# Locating a target maximum zone-centre phonon frequency without LO shift among crystals of space group R3m

Calculations with PBE in SIESTA, made for one candidate at a time, are to find which of 10 crystals of space group R3m has a maximum zone-centre phonon frequency without LO shift of 232.20 cm⁻¹, within 20.00 cm⁻¹. Earlier calculations give the bulk modulus of each candidate, as listed below.

| candidate | bulk modulus (GPa) |
|---|---|
| HgCdSe2 | 45.1 |
| TiSiC2 | 178.1 |
| VNiF | 82.0 |
| Li2Ag | 32.6 |
| HgZnTe2 | 39.7 |
| ZnGeN2 | 150.4 |
| Al2AsP | 73.1 |
| CuAgBr2 | 33.3 |
| AlGaSbP | 60.2 |
| B2PN | 206.8 |

Since earlier results for crystals of space group R3m mostly pair a higher bulk modulus with a higher maximum zone-centre phonon frequency without LO shift, the candidates are chosen accordingly.

The first candidate is HgZnTe2, whose maximum zone-centre phonon frequency without LO shift comes out as 168.56 cm⁻¹. The result is too low. The next candidate therefore has a higher bulk modulus: AlGaSbP, at 60.2 GPa, which gives 365.59 cm⁻¹. A straight line through the last two results puts the target at a bulk modulus of about 46.3 GPa. Among the crystals left, HgCdSe2 comes nearest, with 45.1 GPa, and it gives 176.42 cm⁻¹. Taken together, the results and the rule that guided the search place the wanted crystal at a bulk modulus between 45.1 GPa and 60.2 GPa. None of the candidates not yet computed falls in this interval, so the search ends without a match. The closest result is that of HgCdSe2, at 176.42 cm⁻¹.